The biaxial strain in the (100) plane at which the mean nearest-neighbour distance of Si2GeN4 (Pm) attains 1.751 Å, within 0.001 Å, was located by means of PET-OMat-S calculations in UPET. Runs are available at -1, -0.5, 0, +0.5 and +1 % and at no other settings.

At 0 %, the initial run gave a value of 1.757 Å.

The value obtained so far was too high. Since stretching a crystal usually moves its atoms apart, the next run used −0.5 %, which gave 1.754 Å.

A straight line through the last two points reaches the target at about −1.00 %. The nearest available setting is −1 %, which gave 1.751 Å.

The result is within the tolerance, and no further runs were needed. In total the search took three runs.